Among 8 crystals of space group P3m1 that contain platinum, we look for one with a degree of spin polarisation near the Fermi level of 55 %, to within 2 %. Each candidate is calculated in turn, with r2SCAN in VASP. Before these calculations, the crystal structures were relaxed with a different method, PBE. The table below gives the mean atomic mass of each candidate, which is known beforehand.

```
candidate	mean atomic mass (u)
FeNi2Pt	92.1
Fe2Co7Pt	71.9
CuAgPtIr	139.7
NiPt2Rh	137.9
CoNi2Pt3Si3	94.0
FePdPt	119.1
CoPdPt	120.1
FeCoPt	103.3
```

Earlier results for crystals of space group P3m1 that contain platinum show that those with a higher mean atomic mass mostly have a lower degree of spin polarisation near the Fermi level. We use this to guide the choice.

1. Starting with FeNi2Pt, we get 62 %.
2. Above the target, so we choose FeCoPt, whose mean atomic mass of 103.3 u is higher, and obtain 60 %.
3. By a linear estimate, the target should sit at a mean atomic mass near 131.3 u. So we try NiPt2Rh, whose mean atomic mass of 137.9 u is closest, and obtain 41 %.
4. The last two results, joined by a straight line, suggest a mean atomic mass of about 112.4 u. Nearest among the rest is FePdPt with 119.1 u, and it comes out at 54 %.

That matches 55 % within the tolerance, so this crystal is our answer.